The thickness of a film with (100) faces required for a chosen density of states near the Fermi level in WSi2 (I4/mmm)

We wish to determine the thickness of a film with (100) faces for which WSi2 (I4/mmm) has a density of states near the Fermi level of 0.583 states/eV per atom, allowing a tolerance of 0.020 states/eV per atom. Each trial is a calculation with PBE, carried out in VASP. Runs may be carried out at 4.8, 6.5, 8.1 and 9.7 Å, and at no other settings.

The calculation at 9.7 Å, our starting point, gives 0.527 states/eV per atom. The first run was placed at one end of the range of settings, and its result came out too low. Only settings on one side are left to try, so the search moves to 6.5 Å, which gives 0.710 states/eV per atom. The results at 6.5 Å and 9.7 Å lie on either side of the target, so we choose 8.1 Å, which lies between them. This gives 0.582 states/eV per atom. This lies within the tolerance of the target, and the search ends here after three runs.

For reference, the table below lists every run described above, in the order in which it was made.

| thickness (Å) | DOS within 0.2 eV of the Fermi level (states/eV per atom) |
|---|---|
| 9.7 | 0.527 |
| 6.5 | 0.710 |
| 8.1 | 0.582 |